Finding the pressure that gives MgHgCl4 (P-4m2) its target band gap

We want the pressure at which the band gap of MgHgCl4 (P-4m2) comes to 3.692 eV, give or take 0.020 eV. Calculations with B3LYP in VASP 6.6.1 should tell us. Structural relaxation was done separately and earlier, with PBE+D3(BJ). For this study, runs are limited to 0, 1, 2 and 4 GPa, with nothing in between.

The first run, at 2 GPa, gives 3.643 eV. Since the result is too low and a single run gives no direction, we add a run at 4 GPa, which gives 3.636 eV. The step took us further from the target, so next is 0 GPa, on the opposite side. It comes out at 3.967 eV. The target lies between the results at 0 GPa and 2 GPa, so the next run is at 1 GPa, in between. It gives 3.688 eV. Good enough: it is inside the tolerance band around 3.692 eV, so no further runs are needed.

The table below lists every run from this memo in the order it was carried out.

```
pressure (GPa)  band gap (eV)
2                       3.643
4                       3.636
0                       3.967
1                       3.688
```